**Biaxial strain in the (110) plane as a control on the mean nearest-neighbour distance of CdO (rock salt)**

At which biaxial strain in the (110) plane does the mean nearest-neighbour distance of CdO (rock salt) reach 2.3289 Å, within 0.0010 Å? We answer this with HSE06 calculations in the unnamed plane-wave code. The choice of settings is limited to -1, 0, +1 and +2 %.

Starting at +1 % gives 2.3534 Å. The value so far is too high. Since stretching a crystal usually moves its atoms apart, the next run uses 0 %. It gives 2.3529 Å. The direction was right, the step too short. Going further to -1 % gives 2.3294 Å. The deviation from the target of 2.3289 Å is within the tolerance, so no further runs are needed.